Among 10 crystals that contain cobalt, which one has a formation energy of −0.5478 eV/atom, within 0.0300 eV/atom? To answer this, we calculate the formation energy with LDA in CP2K, one candidate after another.

Earlier calculations give the volume per atom for every candidate. The following table lists them.

| candidate | structure | volume per atom (Å³) |
|---|---|---|
| Co3NiSi3Ge | Pm | 11.5 |
| Co2NiTe4 | spinel | 20.3 |
| CoNiP2 | Pmma | 11.6 |
| Co3Ni3Sn4Te2S2 | Cm | 16.5 |
| CoNi3Si2 | P2_1/m | 10.2 |
| CoGe | zinc blende | 16.9 |
| Co2Ni2GePb | P3m1 | 12.5 |
| Co2AsP | P-6m2 | 12.2 |
| CoGe | P2_13 | 11.6 |
| CoNi4Si10 | I4/m | 12.5 |

The choice is guided by a trend. For crystals that contain cobalt, those with a larger volume per atom mostly show a higher formation energy.

We begin with Co2AsP. The result is −0.4376 eV/atom. This is too high. The next candidate should have a smaller volume per atom. We take Co3NiSi3Ge, with a volume per atom of 11.5 Å³. It gives −0.4808 eV/atom. Drawing a straight line through the last two points, we expect the target at a volume per atom of roughly 10.4 Å³. We take CoNi3Si2 (10.2 Å³), the nearest remaining. The result is −0.5688 eV/atom. The result matches the target of −0.5478 eV/atom. This crystal is the one sought.